Search among crystals of space group P4mm for a target band gap

Calculations with AM05 in VASP were made, one candidate at a time, to find which of 8 crystals of space group P4mm had a band gap of 1.4 eV within 0.1 eV. These calculations used structures relaxed previously with r2SCAN.

The mean atomic mass of each candidate was already known and is listed below.

\begin{tabular}{lr}
\hline
candidate & mean atomic mass (u) \\
\hline
ZrSnPb2O6 & 72 \\
Sr2Cu2SeSF2 & 56 \\
Ba3ZrTi2O9 & 50 \\
Sr2Au2SeSF2 & 90 \\
TaVSi2As2 & 73 \\
TaVSi2AsP & 66 \\
Sr2Li2SeSF2 & 42 \\
TaVSi2P2 & 58 \\
\hline
\end{tabular}

Among crystals of space group P4mm, earlier results had shown that the band gap was mostly smaller where the mean atomic mass was higher. The candidates were picked with this in mind.

The search began with Sr2Au2SeSF2, which gave 0.3 eV. Being too low, the result pointed to a lower mean atomic mass. TaVSi2As2 (73 u) was calculated next and gave 0.0 eV. With TaVSi2As2, the result moved away from the target despite its mean atomic mass. The rule of thumb did not hold here, and the search went on. Being too low, the result pointed to a lower mean atomic mass. Sr2Cu2SeSF2 (56 u) was calculated next and gave 1.4 eV. This one fell within the tolerance and was taken as the result of the search for 1.4 eV.